### The lattice parameter c of SnPbTeS (R3m) as a function of pressure

We want to find the pressure at which SnPbTeS (R3m) has a lattice parameter c of 21.423 Å, to within 0.020 Å. The calculations use PBE in VASP 6.6.1. Keep in mind that the runs are limited to 0, 0.5, 1 and 2 GPa.

Our first calculation is at 0 GPa, and it gives 21.602 Å.

The current value is too high. From physics, pressure usually shortens the lattice parameters, so the search moves on to 1 GPa. The result is 21.323 Å.

A linear estimate from the last two points puts the target near 0.64 GPa, so we run at 0.5 GPa, the closest setting, and get 21.437 Å.

This is within the tolerance, and no further runs are needed.

Putting it all together, the runs appear below in the sequence they were carried out.

```
pressure (GPa)   c (Å)
0               21.602
1               21.323
0.5             21.437
```